Goal: find, among 13 crystals of space group R3m, a crystal whose band gap is within 0.1 eV of 1.7 eV. The band gap of each candidate is calculated separately with HSE06 in VASP. The geometries come from a prior relaxation with r2SCAN. Known values of mean atomic mass for all candidates:

| candidate | mean atomic mass (u) |
|---|---|
| InGaZnO4 | 44.8 |
| MgZnCd2O4 | 47.3 |
| Mg2Zn2CdO5 | 37.2 |
| Ge2SnN4 | 45.7 |
| InB4N5 | 22.8 |
| Si5Ge6Sn3 | 66.6 |
| Mg2Zn3TeS4 | 50.1 |
| InAlSb2 | 96.3 |
| BiSb7 | 132.7 |
| Ti2CoRuSb2 | 83.2 |
| AgGaS2 | 60.4 |
| KLiNb2O6 | 32.8 |
| Al3Ga4Sb7 | 86.6 |

Earlier results show a trend for crystals of space group R3m. Those whose mean atomic mass is higher mostly have a smaller band gap, and this guides the selection.

The search begins with InGaZnO4, which gives 3.0 eV.

Since the value is above the target, the next candidate has a higher mean atomic mass: Ti2CoRuSb2 at 83.2 u, giving 0.0 eV.

From a straight line through the last two points, the target lies at a mean atomic mass of about 61.4 u, so AgGaS2, the nearest remaining candidate at 60.4 u, is next and gives 1.6 eV.

The search therefore ends: this is the crystal sought.